MoC (WC type): which pressure gives a mean nearest-neighbour distance of 2.1637 Å, to within 0.0020 Å? Calculations with PBEsol in ABINIT should answer this. Possible settings for the runs: 0, 5, 10, 15 and 20 GPa only.

At 0 GPa the result is 2.1817 Å. The result is too high, and pressure usually brings the atoms closer together. Moved to 5 GPa accordingly, which gives 2.1724 Å.

The last two runs, joined by a straight line, meet the target at roughly 9.7 GPa. Using 10 GPa, the nearest available, gives 2.1636 Å. The run at 10 GPa, with 2.1636 Å, is close enough to 2.1637 Å. Total: three runs.